A formation energy of -1.52 eV/atom, within 0.05 eV/atom, is sought among 14 crystals that contain cadmium. For this purpose, the candidates are calculated individually with GPAW 26.7.0 at the PBEsol level.

The following table lists the volume per atom of the candidates as determined in earlier calculations.

| candidate | volume per atom (Å³) |
|---|---|
| CdHgO2 (P3m1) | 16.9 |
| MnCdTe2 (Cm) | 31.4 |
| Cd3SeS2 (P2/m) | 20.5 |
| Ga2CdTe4 (I-4) | 31.3 |
| Ti4AlCdC2 (P-6m2) | 14.1 |
| MgZnCd2Te4 (Cm) | 32.1 |
| CdHgS2 (P3m1) | 25.1 |
| Sr2CdHg4Sn (R-3m) | 25.5 |
| ZnCd3Te2Se2 (Pm) | 29.3 |
| Cd4GeS6 (Cc) | 23.0 |
| NaLi5CdBr8 (Immm) | 22.7 |
| Cd2HgSe2S (P3m1) | 27.2 |
| CdSnO3 (R3c) | 12.4 |
| MgCdSn2O6 (R3) | 12.1 |

In earlier results for crystals that contain cadmium, the volume per atom and the formation energy mostly increase together. This relation, limited to crystals that contain cadmium, served as a guide in the search.

Starting with Ga2CdTe4, a value of -0.33 eV/atom is obtained. Since the value is too high, the search moves to a smaller volume per atom. For CdHgO2, with 16.9 Å³, -0.63 eV/atom is obtained. As the value exceeds the target, a candidate with a smaller volume per atom is chosen, namely CdSnO3 (12.4 Å³), which yields -1.49 eV/atom. This crystal is thus the one sought, and no further candidates were calculated. In total, three runs were made.